Among 11 crystals that contain titanium, one with a mean nearest-neighbour distance of 2.2373 Å within 0.0300 Å is sought. The calculations use PET-OMAD-S in UPET, one candidate at a time. The table gives the known mean atomic mass of every candidate.

```
candidate      structure  mean atomic mass (u)
TiRh2W            P4/mmm                109.38
Ti2VC3              Immm                 30.45
Ti2Pd3              Cmcm                 83.00
TiB2              P6/mmm                 23.16
TiRuW2O8              Pm                 53.72
Ti2SnPb3O9          P4mm                 65.34
ZrTi4N5             Immm                 35.27
TiSiO4              Cmmm                 23.32
TiAl7Rh3W           P312                 60.78
TiGe         zinc blende                 60.25
Ti2Al3RhRu4         P4mm                 68.39
```

Guiding the choice is a rule from earlier results for crystals that contain titanium: a higher mean atomic mass mostly comes with a larger mean nearest-neighbour distance. For the first candidate, Ti2SnPb3O9, the mean nearest-neighbour distance comes out at 2.0450 Å. The value lies below the target. A candidate with a higher mean atomic mass is needed. Ti2Pd3, at 83.00 u, gives 2.6183 Å. Joining the last two results by a straight line gives a mean atomic mass of about 71.26 u. Ti2Al3RhRu4, with 68.39 u, is nearest among those left and yields 2.5827 Å. Closest so far is Ti2SnPb3O9, at 2.0450 Å. Based on the results and the search rule, the wanted mean atomic mass lies between 65.34 u and 68.39 u, but none of the candidates still untried falls there. The search is therefore closed without a match.